# Ta3WMo2 (Amm2): finding the right strain along [010] under uniaxial stress for a target mean nearest-neighbour distance

Looking for the strain along [010] under uniaxial stress that puts the mean nearest-neighbour distance of Ta3WMo2 (Amm2) at 2.7631 Å to within 0.0007 Å, using EAM calculations in LAMMPS 22 Jul 2025. The available settings are limited to -2.25, -1.5, -0.75 and 0 %, and the answer must be sought among these.

At −0.75 % the first run comes out at 2.7678 Å. −1.5 % is the next setting to try, since the current value is too high and stretching a crystal usually moves its atoms apart. It comes out at 2.7631 Å. That is within the tolerance, so the search stops here after two runs.